**Finding the pressure that gives NaLi3H8N4 (C2) a target density**

This search aims to find the pressure at which NaLi3H8N4 (C2) attains a density of 1.251 g/cm³, to within 0.010 g/cm³, using r2SCAN calculations in the unnamed code. Runs were possible at 0, 1.5, 3 and 4.5 GPa and at no other settings, which limits the question to these points.

The first run, at 4.5 GPa, gives 1.469 g/cm³. The value so far was too high. Because pressure raises the density, the next run used 3 GPa, which gave 1.410 g/cm³. A linear estimate from the last two runs points to about -1.0 GPa, so we run at 0 GPa, the closest available setting, and obtain 1.256 g/cm³. The value is therefore acceptable, and the search concludes after three runs in total.